**Search over pressure for the change in volume per atom of Al2B3PN4 (Cm)**

Search over pressure for Al2B3PN4 (Cm). Target change in volume per atom: −2.13 % ± 0.30 %. Method LDA, program CP2K. Runs are possible only at 1.5, 3, 4.5 and 6 GPa.

The first calculation, at 3 GPa, returns −4.23 %. The value is below target. To find the direction, a second run at 6 GPa gives −7.60 %.

Straight-line estimate: 1.1 GPa. Next run at 1.5 GPa, the nearest available, returns −2.23 %. The target is met within tolerance after three runs. No further runs.